### Finding a chosen electron affinity among films with (11-20) faces

The target is an electron affinity of 3.455 eV, within 0.060 eV. There are 11 films with (11-20) faces to choose from. Candidates are calculated one by one, using HSE06@PBE in GPAW. These calculations used fixed structures. They had been relaxed earlier with PBEsol.

We start from known values. Earlier calculations give the band gap of all candidates, listed here.

```json
[
  {"candidate": "GaP(11-20)", "crystal structure": "wurtzite", "film": "15.3 Å", "band gap (eV)": 2.1},
  {"candidate": "ZrSiC2(11-20)", "crystal structure": "P6_3mc", "film": "8.2 Å", "band gap (eV)": 1.7},
  {"candidate": "MgZnO2(11-20)", "crystal structure": "R3m", "film": "6.5 Å", "band gap (eV)": 3.8},
  {"candidate": "GaAlN2(11-20)", "crystal structure": "–", "film": "8 Å, Al at the surface", "band gap (eV)": 3.4},
  {"candidate": "Sn2TeSe(11-20)", "crystal structure": "R-3m", "film": "8.7 Å", "band gap (eV)": 0.9},
  {"candidate": "BeO(11-20)", "crystal structure": "wurtzite", "film": "8.1 Å", "band gap (eV)": 7.6},
  {"candidate": "Zn3Te2Se(11-20)", "crystal structure": "P3m1", "film": "4.2 Å", "band gap (eV)": 3.3},
  {"candidate": "InAlN2(11-20)", "crystal structure": "P3m1", "film": "6.6 Å", "band gap (eV)": 2.2},
  {"candidate": "Ge2TeS(11-20)", "crystal structure": "R3m", "film": "8.0 Å", "band gap (eV)": 1.2},
  {"candidate": "AlB2N3(11-20)", "crystal structure": "P3m1", "film": "8.2 Å", "band gap (eV)": 3.6},
  {"candidate": "Al3AsP2(11-20)", "crystal structure": "P3m1", "film": "3.9 Å", "band gap (eV)": 2.9}
]
```

Earlier results for films with (11-20) faces show a trend. Those with a larger band gap mostly have a smaller electron affinity. This guides the choice.

1. InAlN2(11-20) is calculated first. The result is 4.027 eV.
2. The result is above the target. A crystal with a larger band gap is needed. GaAlN2(11-20) has a band gap of 3.4 eV, and it gives 3.163 eV.
3. The last two results define a straight line. That line meets the target at a band gap near 3.0 eV. So Al3AsP2(11-20) is next, at 2.9 eV. It yields 3.452 eV.

The search ends here. This crystal is the one sought.